**Matching a required density across crystals of two elements**

Using PET-OMAD-S in UPET 0.3.1, we calculated the density for one candidate at a time in order to find which of 14 crystals of two elements reaches 5.6 g/cm³ within 0.6 g/cm³. The following table gives the known mean atomic mass of each candidate.

| candidate | structure | mean atomic mass (u) |
|---|---|---|
| TaPt | Pmma | 188 |
| Si2Ge | P3m1 | 43 |
| AlW3 | Immm | 145 |
| HfRu3 | Cu3Au type | 120 |
| Si9Sn5 | R3m | 60 |
| Si3Sn | P-4m2 | 51 |
| Ti2N | rutile | 37 |
| IrRu | P-6m2 | 147 |
| BN | rock salt | 12 |
| Si3Ge2 | C2/m | 46 |
| Al7Sn | P4/mmm | 38 |
| GaPb | I-4m2 | 138 |
| IrPb | NiAs type | 200 |
| CdTe | zinc blende | 120 |

Among crystals of two elements, earlier results show that a higher mean atomic mass generally goes with a higher density. This trend guided the choice of candidates. The first candidate, TaPt, gave a density of 19.6 g/cm³. Since the value was too high, Si3Ge2 was calculated next, its mean atomic mass of 46 u being lower. The result was 3.6 g/cm³. Linear estimation from the two most recent results points to a mean atomic mass of about 64 u. Among the remaining crystals, Si9Sn5, with 60 u, is closest and gave 4.0 g/cm³. To raise the value, a candidate with a higher mean atomic mass was selected. CdTe, with 120 u, gave 5.8 g/cm³. As the value lies within the tolerance, this is the crystal sought, found after four runs.